A search among crystals of space group Imm2 for a chosen maximum zone-centre phonon frequency without LO shift

Which of 13 crystals of space group Imm2 has a maximum zone-centre phonon frequency without LO shift of 607.3 cm⁻¹, within 20.0 cm⁻¹? To find out, the maximum zone-centre phonon frequency without LO shift is calculated with r2SCAN in the unnamed plane-wave code for one candidate at a time. The table below lists the bulk modulus of each candidate, as known from earlier calculations.

| candidate | bulk modulus (GPa) |
|---|---|
| VMoN2 | 364.75 |
| TaNbP2 | 203.90 |
| AlGaInP3 | 81.49 |
| CuSi2P3 | 105.52 |
| VWN2 | 379.21 |
| LuYAl2O6 | 208.65 |
| In3AsP2 | 64.63 |
| NbMoN2 | 349.37 |
| ZnHg2Te3 | 42.83 |
| GaIn2Sb3 | 45.95 |
| Sr2Ca2Sb2O | 43.64 |
| Al3As2P | 80.58 |
| Ga2InN3 | 174.52 |

Earlier results for crystals of space group Imm2 show that those with a higher bulk modulus mostly have a higher maximum zone-centre phonon frequency without LO shift. We use this to guide the choice among the candidates.

Starting with Sr2Ca2Sb2O, we obtain a maximum zone-centre phonon frequency without LO shift of 352.7 cm⁻¹. To raise the value, the next candidate is LuYAl2O6, with a higher bulk modulus, namely 208.65 GPa. Its result is 776.3 cm⁻¹. The linear estimate from the last two results is a bulk modulus of about 142.82 GPa. Among the remaining crystals, Ga2InN3, with 174.52 GPa, is nearest, and its value is 665.2 cm⁻¹. This is too high, so the next candidate should have a lower bulk modulus. We take CuSi2P3, with a bulk modulus of 105.52 GPa, and obtain 527.4 cm⁻¹. The search ends here without a match. Taken together, the results so far and the rule that guided the search place the wanted crystal at a bulk modulus between 105.52 GPa and 174.52 GPa. However, none of the candidates still untried falls in that interval. The nearest result came from Ga2InN3, with 665.2 cm⁻¹.